### Crystals of space group P-43m that contain nitrogen: locating a crystal by its formation energy

Which of these 9 crystals of space group P-43m that contain nitrogen reaches a formation energy of -0.2078 eV/atom, to within 0.0400 eV/atom? Candidates were calculated one by one, r2SCAN in the unnamed code. Mean atomic mass is available for all candidates beforehand:

```
candidate,mean atomic mass (u)
B4PN3,14.53
Ga3InN4,47.50
In4P3N,70.78
In4PN3,66.53
Ga4PN3,43.99
Al3BN4,18.47
ScIn3N4,55.68
GaIn3N4,58.78
Al4PN3,22.62
```

Among crystals of space group P-43m that contain nitrogen, a higher mean atomic mass has mostly gone with a higher formation energy in earlier results, so the search uses that. Al3BN4 first: -1.3097 eV/atom. Too low. Moving to a higher mean atomic mass, I ran In4P3N (mean atomic mass 70.78 u) and got -0.1981 eV/atom. This crystal meets the target within the tolerance. Total: two runs.